Control of the mean nearest-neighbour distance of TaMo (R-3m) by biaxial strain in the (0001) plane

This search seeks the biaxial strain in the (0001) plane at which the mean nearest-neighbour distance of TaMo (R-3m) equals 2.6349 Å within 0.0060 Å, computed with PET-OMAD-S in UPET. Calculations are available only at 0, +1.5, +3 and +4.5 %.

Starting at 0 % gives 2.7494 Å. An end setting was tried first, and its result exceeded the target. Settings on one side are left, so +1.5 % is run next, yielding 2.7030 Å.

A linear estimate from the last two runs points to about +3.7 %. We run the nearest setting, +3 %, and obtain 2.6666 Å. A straight line through the last two runs reaches the target at about +4.3 %. The nearest available setting, +4.5 %, gives 2.6387 Å. With this result within tolerance, the search for 2.6349 Å ends.

Below, each run is listed in the order in which it was made.

| strain (%) | mean nearest-neighbour distance (Å) |
|---|---|
| 0 | 2.7494 |
| 1.5 | 2.7030 |
| 3 | 2.6666 |
| 4.5 | 2.6387 |